Using PW91 in VASP 6.6.1, we look for the pressure that brings the lattice parameter a of Ti2InC (P6_3/mmc) to 3.0815 Å, within 0.0030 Å. The set of allowed settings is limited to 0, 3, 6, 9 and 12 GPa.

A first calculation at 0 GPa yields 3.1467 Å. We know that pressure usually shortens the lattice parameters. With the current value too high, this points to 6 GPa as the next setting, which gives 3.1056 Å.

Following a straight line through the last two points, the target should lie near 9.5 GPa. So the next run is at 9 GPa, the closest setting, and gives 3.0875 Å. We are closer now, but not yet there. Going further in the same direction, to 12 GPa, yields 3.0707 Å. The target 3.0815 Å lies between the results for 9 GPa and 12 GPa, which are neighbouring settings, but neither result is within the tolerance. The closest is 9 GPa, with 3.0875 Å. A straight line between the two results reaches the target at about 10.1 GPa.